## Selection from single layers by electron affinity

Using Quantum ESPRESSO 7.5 with PBE+D3, the electron affinity was computed candidate by candidate to find which of 9 single layers comes to 5.02 eV within 0.05 eV. The geometries used here come from an earlier relaxation with PBE. For reference, the table below lists the band gap of all candidates, taken from earlier calculations.

```
candidate  band gap (eV)
BiSbSe3              0.6
ZnHgCl4              2.4
SrBi2O4              2.8
ZnCdBr4              3.3
Bi2SeS2              1.3
CdHgBr4              2.1
GeSnSe4              0.3
MgSbS3               1.5
BiSbTe3              0.8
```

In earlier results for single layers, a larger band gap usually came with a smaller electron affinity. Candidates were selected with this in mind.

1. For Bi2SeS2, the first candidate, the result is 3.83 eV.
2. Since the value falls short, a candidate with a smaller band gap comes next. That is GeSnSe4 (0.3 eV), which gives 5.56 eV.
3. The linear estimate based on the last two results is a band gap of about 0.6 eV. Of the candidates not yet calculated, BiSbSe3 (0.6 eV) lies nearest and yields 5.00 eV.

This matches 5.02 eV within the tolerance, and the search ends with this crystal.